The question here is at which shear strain between [11-20] and [1-100] the minimum direct gap of ZrHf2S6 (P-3m1) reaches 1.249 eV, within 0.009 eV. Calculations with PBE+D3(BJ) in GPAW 26.7.0 are used to answer it. Within this work, runs are possible at 0, +1.5, +3 and +4.5 % and at no other settings.

At +1.5 %, the first run yields 1.371 eV. The value is too high. Which way to move is not yet known from one run, so 0 % is tried next and gives 1.430 eV.

Drawing a straight line through the last two results puts the target at about +4.6 %, so the next run is at +4.5 %, the nearest setting available. It gives 1.245 eV. Here the tolerance is met, and the search stops after three runs in total.